We search 9 crystals that contain germanium for one with a formation energy of -2.192 eV/atom, allowing 0.070 eV/atom either way. Each candidate is calculated on its own, with r2SCAN+rVV10 in the unnamed code. Each candidate's volume per atom is known from earlier calculations, as shown in this table:

| candidate | structure | volume per atom (Å³) |
|---|---|---|
| SiGeP2 | P3m1 | 23.267 |
| Ge7SnS8 | Cm | 21.616 |
| Y2Ge2Te5 | P-3m1 | 30.914 |
| NbNiGe | P6_3mc | 14.313 |
| InGeSbS4 | R3m | 22.786 |
| ScGe2SbTe5 | P3m1 | 28.940 |
| KGe2BiO6 | I-42m | 10.810 |
| Li2WGeO6 | P4/m | 9.990 |
| ZrGePb2O6 | Amm2 | 13.521 |

To choose well, we use what earlier results show for crystals that contain germanium, namely that a larger volume per atom mostly comes with a higher formation energy.

We begin with ScGe2SbTe5, and the result is -0.438 eV/atom. We are above the target, which points to a smaller volume per atom. The next candidate is ZrGePb2O6, with a volume per atom of 13.521 Å³, and it gives -2.189 eV/atom. This is the one we were after, with the target of -2.192 eV/atom met, and the search ends after two runs.